### Search over the biaxial strain in the (110) plane for a specified strain normal to the plane in Ag (fcc)

For Ag (fcc), we look for the biaxial strain in the (110) plane giving a strain normal to the plane of -1.430 %, accepting results within 0.100 %. The calculations use r2SCAN in GPAW. Runs are possible at -1.5, -0.75, +0.75 and +1.5 % and at no other setting.

We start at +0.75 %, which gives -0.742 %. Because a crystal that is stretched in a plane usually gets thinner across it and the current value is too high, the workflow selects +1.5 % as the next setting. It returns -1.370 %. This lies within the tolerance, so the search ends.